For VAlO4 (P-42_1m), the pressure was sought at which the calculated lattice parameter c equals 5.495 Å within 0.010 Å. All runs used MACE-MPA-0 in MACE. At 0, 4, 8, 12 and 16 GPa, and at no other setting, runs could be performed.

Starting at 0 GPa, the calculation yields 5.590 Å.

It is known that pressure usually shortens the lattice parameters. With the current value too high, 4 GPa is chosen next and yields 5.492 Å.

With this value inside the tolerance, the search is complete.

An interpolation between the runs places the exact value of 5.495 Å at roughly 3.88 GPa.